Which of 12 crystals of space group Pa-3 has a Young's modulus of 87 GPa, within 10 GPa? Candidates are calculated one after another with PET-MAD-S 1.6 in UPET.

For each candidate, the volume per atom from previous calculations is shown in the table below.

| candidate | volume per atom (Å³) |
|---|---|
| FeS2 | 13.13 |
| RuS2 | 14.99 |
| PtTe2 | 24.86 |
| HgSe2 | 26.08 |
| PdP2 | 15.79 |
| ZnSe2 | 20.83 |
| PdTe2 | 25.29 |
| GaP | 18.76 |
| NiTe2 | 21.93 |
| NiP2 | 13.48 |
| CdS2 | 21.27 |
| OsS2 | 14.96 |

The choice is guided by a trend seen in earlier results for crystals of space group Pa-3: as the volume per atom rises, the Young's modulus mostly falls. First, GaP is calculated. Its Young's modulus is 143 GPa. This is too high, so a crystal with a larger volume per atom is taken next: CdS2, with 21.27 Å³. It gives 71 GPa. A straight line through the last two results puts the target at a volume per atom of about 20.71 Å³. ZnSe2 comes nearest among those left (20.83 Å³) and gives 88 GPa. ZnSe2 meets the target of 87 GPa with 88 GPa, after three runs.